The goal is a lattice parameter a of 5.4939 Å for YS (rock salt), within 0.0020 Å, by adjusting the pressure. The runs below were done with PBE in Quantum ESPRESSO 7.5. The set of settings is fixed at 0, 0.5, 1 and 2 GPa, and runs outside that set are not possible.

The first calculation is at 0 GPa and yields 5.5306 Å. Here it helps to recall that pressure usually shortens the lattice parameters. The value is currently too high, so the next run uses 1 GPa and gives 5.5116 Å. A linear estimate based on the last two runs suggests 1.93 GPa. The closest setting is 2 GPa, and the calculation there gives 5.4933 Å. That counts as a match for the target, and the search is finished after three runs.